# Target minimum optical phonon frequency of ScAl2 (cubic Laves) and the biaxial strain in the (001) plane that yields it

For ScAl2 (cubic Laves), we vary the biaxial strain in the (001) plane until the minimum optical phonon frequency matches 147 cm⁻¹ within 1 cm⁻¹. All runs use PET-OMat-S in UPET 0.3.1. The available settings are limited to 0, +1.5, +3 and +4.5 %.

We start at 0 % and obtain 164 cm⁻¹. Because the first run already sits at the end of the available range and its result is too high, the search continues on the one remaining side with +3 %, which yields 146 cm⁻¹. The result meets the target of 147 cm⁻¹ within the tolerance, so the search stops after two runs. By interpolation, the value would equal 147 cm⁻¹ at approximately +2.83 %.